### Searching crystals that contain vanadium for a target shear modulus

Among 13 crystals that contain vanadium, we search for one with a shear modulus of 86 GPa within 4 GPa. Candidates are computed one by one using PET-OMat-S in UPET. Previously calculated values of the volume per atom for all candidates are collected in the table that follows.

```
candidate  structure  volume per atom (Å³)
Ta2VO6       P-42_1m                12.100
VGeO4         I4_1md                10.011
V2Al3As3         R32                15.894
ZrTiVN3         P3m1                10.189
V2CoIrSi8        R3m                14.614
Hf2TiVO8         P-1                11.588
VAl2Fe4W      P4/mmm                12.060
VPdTe2S2        P2/m                22.499
Ta4VC5          R-3m                10.813
ZrVC2          P-6m2                13.109
V2W3            C2/m                15.104
VMo7C4          P3m1                12.385
ZrVSiC           R3m                13.897
```

Within crystals that contain vanadium, previous results link a larger volume per atom mostly to a lower shear modulus. The next candidate is chosen with this in mind. The calculation for Ta4VC5 comes first and returns 183 GPa. Since the value is too high, V2Al3As3 is tried next, having a larger volume per atom of 15.894 Å³. It yields 32 GPa. From a straight line through the two latest points, the target lies near a volume per atom of 14.077 Å³. We calculate ZrVSiC, at 13.897 Å³, and obtain 48 GPa. A smaller volume per atom is needed, and Hf2TiVO8 (11.588 Å³) is calculated next, returning 101 GPa. Following a straight line through the last two results points to a volume per atom of roughly 12.241 Å³. The nearest candidate, Ta2VO6 with 12.100 Å³, gives 87 GPa. This identifies the crystal sought, which concludes the search.